Sought here is the strain along [001] under uniaxial stress that gives V3Mn (Cmmm) a volume per atom of 12.57 Å³ within 0.01 Å³. The values come from PBE+rVV10L in VASP. At settings other than -1.2, 0, +1.2 and +2.4 %, no runs can be done.

The search begins at 0 %, with a result of 12.53 Å³. So far the result is too low. Because stretching a crystal usually gives it more volume, the search turns to +2.4 %. The run there gives 12.62 Å³. Following a straight line through the last two runs leads to about +1.1 %. At +1.2 %, nearest to that, the result is 12.57 Å³. This falls within the tolerance, so the search for 12.57 Å³ ends with three runs.